### Target minimum direct gap of SiC (wurtzite): scan in biaxial strain in the (0001) plane

This section finds the biaxial strain in the (0001) plane giving SiC (wurtzite) a minimum direct gap of 3.98 eV, within 0.01 eV, using PBEsol calculations in GPAW. The data set contains runs at -1, -0.5, 0, +0.5 and +1 % and at no other settings.

The search starts at 0 %, which gives 3.91 eV. The value is below the target, and the direction of change is not yet known. A second run at +0.5 % gives 3.84 eV. A straight line through the last two runs reaches the target at about -0.50 %. The nearest available setting is -0.5 %, which gives 3.98 eV. The result matches 3.98 eV within the tolerance. The search ends after three runs.